Calculations with PBEsol in VASP are used to locate the share of P replaced by Sb at which the lattice parameter c of In5As3P2 (C2) reaches 9.8711 Å to within 0.0200 Å. Runs are limited to 0, 25, 50, 75 and 100 %, and no intermediate settings are available.

The initial calculation at 50 % yields 9.6962 Å.
This is too low, and a single run does not show which way to go, so a second run is made at 25 %. It gives 9.5854 Å.
The last two results define a straight line that meets the target at about 89 %. At 100 %, the nearest setting available, the value is 9.8656 Å.
This lies within the tolerance, and the search is complete after three runs in total.